We now ask which of 11 films that contain calcium has a density of states near the Fermi level of 0.780 states/eV per atom, within 0.020 states/eV per atom. The density of states near the Fermi level is calculated with PBEsol in VASP, one candidate at a time.

From earlier calculations, the mean nearest-neighbour distance of each candidate is already known. The values are listed below.

```
candidate        crystal structure                    film  mean nearest-neighbour distance (Å)
CaSi2(11-20)             CdI2 type                   9.7 Å                               2.6094
Ca2GaAg(010)                  Amm2                   8.2 Å                               2.8518
Ba4Ca6N5(11-20)                  –  9 Å, Ba at the surface                               2.3426
CaMgSi(11-20)                P-6m2                  11.4 Å                               2.7932
CaHfZnIr(110)                F-43m                   9.4 Å                               2.6980
CaMg2(10-10)              P6_3/mmc                  10.8 Å                               3.2064
CaNi2Si2(100)               I4/mmm                   5.9 Å                               2.3756
CaSi(100)                     Cmcm                  13.5 Å                               2.7252
CaCdPb(10-10)                P-62m                   6.7 Å                               3.0543
Ca2AgGe(010)                  Amm2                   3.9 Å                               2.7749
Ca2Pd2Ge(100)                 Fdd2                   9.9 Å                               2.6523
```

To choose among the candidates, we use a trend seen in earlier results for films that contain calcium: those with a larger mean nearest-neighbour distance mostly show a higher density of states near the Fermi level.

The calculation for Ca2AgGe(010) comes first and gives 0.633 states/eV per atom. Since the value is too low, the next candidate should have a larger mean nearest-neighbour distance. We take CaCdPb(10-10), with 3.0543 Å, which gives 0.657 states/eV per atom. We are below the target, and a crystal with a larger mean nearest-neighbour distance comes next: CaMg2(10-10), at 3.2064 Å. Its result is 0.842 states/eV per atom. At this point the search has found no crystal that fits. The wanted mean nearest-neighbour distance should lie between 3.0543 Å and 3.2064 Å, as the results and the guiding rule indicate, and no candidate left to try lies in that range. Across three runs, the closest value was 0.842 states/eV per atom, for CaMg2(10-10).